The question addressed here was at which biaxial strain in the (001) plane the density of Hf3NbO8 (P-4m2) would equal 9.76 g/cm³ to within 0.02 g/cm³. It was answered with MS2 calculations in VASP 6.6.1. The grid of settings comprised -2.25, -1.5, -0.75 and 0 % only.

The first run, at 0 %, gave 9.66 g/cm³. The run so far had given a value that was too low. The next setting, -1.5 %, was taken on the side indicated because stretching a crystal usually lowers its density. It yielded 9.87 g/cm³. A linear estimate from the last two runs placed the target near -0.71 %, so the next run was made at -0.75 %, the closest available setting. It gave 9.77 g/cm³. This agreed with the target of 9.76 g/cm³ within the tolerance, and no more runs were needed after three runs.